**Crystals of three elements: selection by band gap**

This section searches 10 crystals of three elements for a crystal with a band gap of 2.738 eV, allowing a deviation of 0.100 eV. Calculations with GLLB-SC in GPAW are carried out for one candidate after another. Before these calculations, the structures had been relaxed with r2SCAN.

The following table gives the known mean atomic mass of every candidate.

| candidate | structure | mean atomic mass (u) |
|---|---|---|
| Ag2CO3 | C2/m | 45.96 |
| InAgSe2 | I-42d | 95.16 |
| Zn2SeS | Pmn2_1 | 60.45 |
| Sc3InN4 | Pmm2 | 38.21 |
| AlGa3O6 | R3 | 33.21 |
| TiSi3O8 | C2/m | 21.68 |
| Si7GeC8 | P3m1 | 22.83 |
| SrHfN2 | R-3m | 73.53 |
| CaZn3O4 | I-42m | 37.53 |
| GeSnTe2 | R-3m | 111.63 |

For crystals of three elements, earlier results show a general trend: where the mean atomic mass is higher, the band gap is mostly smaller. This trend guides the choice.

The search begins with Ag2CO3, and the calculation gives 1.573 eV.

This is too low, so the next candidate should have a lower mean atomic mass: Si7GeC8, with 22.83 u. It gives 3.137 eV.

The last two results, joined by a straight line, indicate a mean atomic mass of about 28.73 u. The next candidate is therefore AlGa3O6, whose mean atomic mass of 33.21 u is closest, and the calculation gives 5.762 eV.

The value for AlGa3O6 runs against the expected trend and lies further from the target. Other factors besides the mean atomic mass play a part, and the search continues. Because the last result is too high, the search moves to a crystal with a higher mean atomic mass, namely Sc3InN4 (38.21 u). The result is 2.645 eV.

This is close enough to the target of 2.738 eV, and the search among the crystals ends here.